Using VASP with PBE, the shear modulus is calculated for candidates from 14 crystals of space group P3m1, one at a time, until one reaches 75 GPa within 1 GPa.

The mean nearest-neighbour distance of each candidate is known from earlier calculations and is listed below.

| candidate | mean nearest-neighbour distance (Å) |
|---|---|
| ScAlGa2N4 | 1.964 |
| Mg2Hg2SeS3 | 2.527 |
| CaTiSeO2 | 2.168 |
| AlInP2 | 2.432 |
| Be2HgTe2S | 2.366 |
| ZnCdTe2 | 2.729 |
| MgHgTeSe | 2.719 |
| Mg3Zn2CdO6 | 2.010 |
| In2AsP | 2.610 |
| Si3Sn | 2.436 |
| HgCdTe2 | 2.874 |
| CdZnS2 | 2.412 |
| MgHgTe2 | 2.840 |
| GaIn2Sb2P | 2.649 |

The choice is guided by earlier results for crystals of space group P3m1, in which a larger mean nearest-neighbour distance usually accompanies a lower shear modulus.

The search starts with GaIn2Sb2P, which gives 24 GPa. Since the result is below the target, ScAlGa2N4 is chosen next for its smaller mean nearest-neighbour distance of 1.964 Å. Its result is 75 GPa. With this the search is complete after two runs: this is the crystal required.